## Finding the biaxial strain in the (001) plane that gives Cs2Sn2Br3Cl3 (Pmm2) a target effective hole mass

This page tracks a search for the biaxial strain in the (001) plane that brings the effective hole mass of Cs2Sn2Br3Cl3 (Pmm2) to 0.109 mₑ within 0.004 mₑ, with each run done in VASP at the MS2 level. The crystal structures used here had been relaxed beforehand with r2SCAN. Because runs can only be done at -2.4, -1.2, 0, +1.2 and +2.4 %, the question has to be settled at one of these settings.

Starting from 0 %, the result is 0.122 mₑ. That is above the target. To see which way the value moves, we also ran at -2.4 % and obtained 0.086 mₑ.

Fitting a straight line through the two most recent results gives about -0.9 %, and the nearest setting, -1.2 %, yields 0.101 mₑ. We have to stop here without a match. The settings -1.2 % and 0 % sit next to each other, and their results bracket the target of 0.109 mₑ, but both miss it by more than the tolerance allows. The better one is -1.2 %, at 0.101 mₑ, and a straight line between them crosses the target near -0.7 %.